# Adjusting share of Cl replaced by Br to set the lattice parameter a of Cs2SnCl6 (Fm-3m)

Calculations with optB88-vdW in CP2K were used to find the share of Cl replaced by Br at which the lattice parameter a of Cs2SnCl6 (Fm-3m) came to 10.73 Å, to within 0.03 Å. Runs were available for 0, 66.7, 83.3 and 100 %, and only for these.

The run at 0 % came first and yielded 10.36 Å. With the first run at the end of the range and its value too low, only one direction was left to search. The run at 83.3 % followed and returned 10.81 Å. A straight line through the last two runs reached the target at about 68 %. The nearest available setting was 66.7 %, which gave 10.73 Å. This was within the tolerance, and the search ended after three runs.